**Screening point defects in crystals that contain gallium for a target defect formation energy**

Using Quantum ESPRESSO 7.5 with PBE, we screen 12 point defects in crystals that contain gallium one by one for a defect formation energy of 1.758 eV within 0.300 eV. Each candidate's outward shift of the neighbours, taken from earlier calculations, is listed in the table.

```
candidate   crystal structure                                                     defect  mean outward shift of neighbours (Å)
ZnGa2O4                spinel                               Ga vacancy, cell of 27 atoms                                   0.2
GaInO3                    R32                               Ga vacancy, cell of 39 atoms                                   0.2
GaMo6Sb                  Pm-3                               Sb vacancy, cell of 31 atoms                                  -0.1
Ga3SbAsP                 P3m1  P-on-Ga antisite (next to 1 P and 3 Sb), cell of 24 atoms                                   0.0
GaInN2                   P3m1                               Ga vacancy, cell of 35 atoms                                   0.4
AlGaPN                    R3m                         Ga-on-P antisite, cell of 28 atoms                                   0.1
Al2GaN3                P6_3mc        N vacancy (next to 1 Al and 3 Ga), cell of 47 atoms                                  -0.1
AlGaNi2               Heusler                        Al-on-Ni antisite, cell of 32 atoms                                   0.1
Ga2CdO4                spinel                               Cd vacancy, cell of 27 atoms                                   0.1
La3Al2GaO9              P-3m1                 La vacancy (site 1 of 2), cell of 44 atoms                                   0.1
Al2GaInO6               P-3m1        O vacancy (next to 1 Al and 3 Ga), cell of 29 atoms                                   0.0
Ga4GeO8                  C2/m        O vacancy (next to 1 Ga and 2 Ge), cell of 25 atoms                                  -0.1
```

For point defects in crystals that contain gallium, earlier results link a larger outward shift of the neighbours mostly to a higher defect formation energy. This guides the selection. First, the Cd vacancy in Ga2CdO4 is calculated: 5.095 eV. The value is too high. The Sb vacancy in GaMo6Sb, with a smaller outward shift of the neighbours (-0.1 Å), gives 1.871 eV. This crystal is the one sought, and the search ends.